Target: a Poisson's ratio of 0.299 for RbI (rock salt), within 0.001. The setting to vary is the share of Rb replaced by Cs. All runs use PBEsol in Quantum ESPRESSO 7.5. Settings are fixed in advance. They are 0, 25, 50, 75 and 100 %, and runs are possible at these only.

The search starts at 75 %. The result is 0.306.

The value is above the target. One run does not show which way to go. So a second run is made at 50 %, giving 0.303.

A straight line through the last two runs reaches the target at about 17 %. The nearest available setting is 25 %. It gives 0.299.

The target is met. The search ends here, after three runs.